Which of 10 films that contain magnesium has a surface energy of 0.58 J/m², within 0.04 J/m²? We calculate the surface energy for one candidate at a time, with PBE in VASP.

Known mean nearest-neighbour distance of the candidates, from earlier calculations:

| candidate | crystal structure | film | mean nearest-neighbour distance (Å) |
|---|---|---|---|
| Na2MgPb(10-10) | P6_3/mmc | 17.8 Å | 3.119 |
| Mg4ZnS5(100) | C2/m | 21.2 Å | 2.487 |
| MgHf2O5(001) | Cmcm | 5.2 Å | 1.936 |
| MgSnP2(110) | I-42d | 4.2 Å | 2.446 |
| MgZn2HgO4(11-20) | P3m1 | 8.4 Å | 1.977 |
| MgSnO3(0001) | R-3 | 14.3 Å | 2.028 |
| Mg3Au(0001) | P6_3/mmc | 4.3 Å | 2.768 |
| MgCd2SeS2(11-20) | P3m1 | 8.4 Å | 2.486 |
| MgZn3O4(010) | Amm2 | 7.9 Å | 1.908 |
| MgZn2CdO4(010) | Cm | 5.1 Å | 1.954 |

In earlier results for films that contain magnesium, the surface energy is mostly lower where the mean nearest-neighbour distance is larger. This is used to pick candidates.

Mg3Au(0001) comes first and gives 0.82 J/m². The result is above the target, so the next candidate has a larger mean nearest-neighbour distance. Na2MgPb(10-10), at 3.119 Å, gives 0.59 J/m². This is the crystal that was looked for, and the search ends.